**Locating a target formation energy among crystals that contain barium**

Which of 14 crystals that contain barium has a formation energy of -1.713 eV/atom, within 0.100 eV/atom? The formation energy is calculated with LDA in VASP for one candidate at a time. From earlier calculations, the volumes per atom of the candidates are as follows.

| candidate | structure | volume per atom (Å³) |
|---|---|---|
| BaTaO3 | cubic perovskite | 13.247 |
| BaLaAuSi3 | Amm2 | 23.062 |
| BaMnSO2 | P4/mmm | 14.069 |
| BaSrSi12 | Amm2 | 18.947 |
| BaCaHfTiO6 | I-4 | 12.388 |
| BaCaPt3O8 | R3m | 13.944 |
| BaSr2Al3Si3H3 | R3 | 18.564 |
| Ba2HN | R-3m | 22.240 |
| Ba2TiSnO6 | Amm2 | 13.183 |
| BaSrZrTiO6 | Pmm2 | 13.109 |
| BaCaH4 | P-6m2 | 13.504 |
| Ba3NbGa3Si2O14 | P321 | 13.833 |
| BaSrHf2O6 | Imm2 | 13.534 |
| Ba2ZrTiO6 | P4/mmm | 13.419 |

Among crystals that contain barium, a larger volume per atom has mostly gone together with a higher formation energy in earlier results, and the choice of candidates follows this trend.

For Ba2TiSnO6, the first candidate, the calculated formation energy is -3.065 eV/atom. Too low a result calls for a larger volume per atom. The choice falls on BaSr2Al3Si3H3, whose volume per atom is 18.564 Å³, and it gives -0.539 eV/atom. The result is too high. The next candidate therefore has a smaller volume per atom: BaMnSO2, at 14.069 Å³, which gives -1.784 eV/atom. This crystal is therefore the one sought, and the search ends.